Search over share of Na replaced by Li for Na2CrO4 (Cmcm). Target effective hole mass: 3.13 mₑ ± 0.06 mₑ. Method PBEsol, program VASP. Only 25, 50, 75 and 100 % are open for calculation.

Run 1: 100 %, result 1.89 mₑ. Too low on the first run, which already used an extreme setting. The search can only continue on the opposite side. 50 % gives 2.87 mₑ. Drawing a line through the last two results gives about 37 %. At 25 % the result is 3.12 mₑ. This result is close enough to 3.13 mₑ, and the search ends.